A screen of crystals of space group Pmm2 for a chosen mean nearest-neighbour distance

We search 14 crystals of space group Pmm2 for a mean nearest-neighbour distance of 2.115 Å, within 0.040 Å, and calculate the mean nearest-neighbour distance for one candidate at a time with MACE-MPA-0+D3(BJ) in MACE 0.3.16.

We already know the mean atomic mass of all candidates, as the following table shows.

| candidate | mean atomic mass (u) |
|---|---|
| Sr2ZrGeO6 | 43.5 |
| BaSn2PbO6 | 67.8 |
| ZnCdHg2Te4 | 136.2 |
| AlB3AsN3 | 22.0 |
| GaB3AsN3 | 27.4 |
| BaHf2PbO6 | 79.8 |
| InB3AsN3 | 33.0 |
| Sc3InN4 | 38.2 |
| W3MoS8 | 75.3 |
| ZnSn3O4 | 60.7 |
| Si3GeSn4O16 | 37.0 |
| Hf3SiO8 | 57.6 |
| Li2TaNbO6 | 38.4 |
| Al2In2Sb3As | 90.5 |

Among crystals of space group Pmm2, a higher mean atomic mass mostly goes with a larger mean nearest-neighbour distance, according to earlier results. This guides which candidate I pick next.

1. Our first calculation treats BaHf2PbO6 and gives a mean nearest-neighbour distance of 2.196 Å.
2. This is above the target, so we pick a crystal with a lower mean atomic mass next: W3MoS8, with a mean atomic mass of 75.3 u. It gives 2.406 Å.
3. For W3MoS8, the result departs from the target, which the rule of thumb does not predict. Other factors besides the mean atomic mass play a role, so we continue. To bring the result down, we look for a crystal with a lower mean atomic mass. Hf3SiO8, at 57.6 u, gives 1.899 Å.
4. A straight line through the last two results places the target at a mean atomic mass of about 65.1 u. Of the remaining candidates, BaSn2PbO6 comes closest (67.8 u), and it gives 2.192 Å.
5. Drawing a straight line through the last two points, we find the target at a mean atomic mass of roughly 65.1 u. We choose ZnSn3O4, whose mean atomic mass of 60.7 u lies closest, and obtain 2.117 Å.

This ends the search: ZnSn3O4 gives 2.117 Å, close enough to the target, after five runs.